Question: at which pressure does the density of FeSe2 (Pnnm) reach 7.40 g/cm³, within 0.02 g/cm³? We answer this with r2SCAN calculations in GPAW 26.7.0. Runs are only possible at 0, 2, 4 and 6 GPa.

The search begins at 0 GPa, with a result of 7.17 g/cm³. The last result is too low. The relevant physics is that pressure raises the density. 2 GPa lies on the side this suggests. Its result is 7.28 g/cm³. Drawing a straight line through the last two results gives about 4.2 GPa. The next run is at 4 GPa, the nearest option. The result is 7.39 g/cm³. The result falls within the tolerance. The search is done, with three runs in total.

The table below lists every run described above, in the order it was made.

| pressure (GPa) | density (g/cm³) |
|---|---|
| 0 | 7.17 |
| 2 | 7.28 |
| 4 | 7.39 |